## LaS (rock salt): the biaxial strain in the (001) plane for a given c-axis product of resistivity and mean free path

The question is which biaxial strain in the (001) plane brings the c-axis product of resistivity and mean free path of LaS (rock salt) to 11.40 ×10⁻¹⁶ Ω m² within 0.04 ×10⁻¹⁶ Ω m². It is answered by runs with PBEsol in the unnamed code. Runs are possible only at -2, -1, +1 and +2 %.

The first run, at +2 %, gives 10.62 ×10⁻¹⁶ Ω m². The first run used an end setting. Its result is too low. So the remaining candidates all lie on one side. The run at −1 % comes next. It yields 11.17 ×10⁻¹⁶ Ω m². The linear estimate from the last two runs is about −2.3 %. The next run uses the nearest available setting, −2 %, and gives 11.42 ×10⁻¹⁶ Ω m². This is within the tolerance. The search ends.